**Crystals that contain niobium: selection by mean nearest-neighbour distance**

Which of 10 crystals that contain niobium has a mean nearest-neighbour distance of 2.680 Å, within 0.030 Å? To answer this, the mean nearest-neighbour distance is computed with MACE-MPA-0, using MACE 0.3.16, for one candidate at a time.

The following table gives the known mean atomic mass of every candidate.

```
candidate             mean atomic mass (u)
NbWSiC (P4/mmm)                         79
NaNb2O5 (Cmmm)                          36
NbW2 (Fmmm)                            154
TaNb2N3 (Cmmm)                          68
HfTiTa4Nb4C10 (P2/m)                    72
ScNbO4 (Cmmm)                           34
TiNbAl2 (Pmmm)                          49
TaNb2CoRu8 (Cm)                        103
NbZn2 (cubic Laves)                     75
NbBiO4 (P2/c)                           61
```

The choice is guided by earlier results for crystals that contain niobium, in which a higher mean atomic mass was mostly accompanied by a larger mean nearest-neighbour distance.

The search begins with NbBiO4, and the calculation gives 2.019 Å. Since the result is below the target, a crystal with a higher mean atomic mass is chosen next. This is NbW2, whose mean atomic mass is 154 u, and its result is 2.749 Å. This is too high, so the next candidate should have a lower mean atomic mass: TaNb2CoRu8, with 103 u. It gives 2.707 Å. That result is within the tolerance, so this is the crystal that was sought.